## Screening crystals of space group P6_3/mmc for a chosen volume per atom

Out of 11 crystals of space group P6_3/mmc, we wanted the one whose volume per atom is 18.5 Å³, give or take 0.6 Å³. Each candidate was calculated in turn with PBEsol+D3(BJ), using the unnamed plane-wave code.

What we did know from the start is the mean atomic mass of each crystal:

| candidate | mean atomic mass (u) |
|---|---|
| WSe2 | 113.93 |
| Cu | 63.55 |
| MoTe2 | 117.05 |
| BN | 12.41 |
| WS2 | 82.65 |
| Ge | 72.63 |
| MoS2 | 53.36 |
| Rh | 102.91 |
| C | 12.01 |
| Al | 26.98 |
| In2Sb | 117.13 |

Among crystals of space group P6_3/mmc, a higher mean atomic mass has mostly gone with a larger volume per atom in earlier results. I used that to guide the choice. I started with MoS2, which gives 16.5 Å³. That is too low, so the next candidate should have a higher mean atomic mass: Cu, with a mean atomic mass of 63.55 u. It gives 10.8 Å³. This time the rule of thumb failed: Cu ended up further from the target. Clearly there is more to it than the mean atomic mass, but the search continues. Since the value falls short, the next candidate is WSe2, whose mean atomic mass of 113.93 u is higher. The result is 18.7 Å³. That is close enough to 18.5 Å³, so the search stops with this crystal.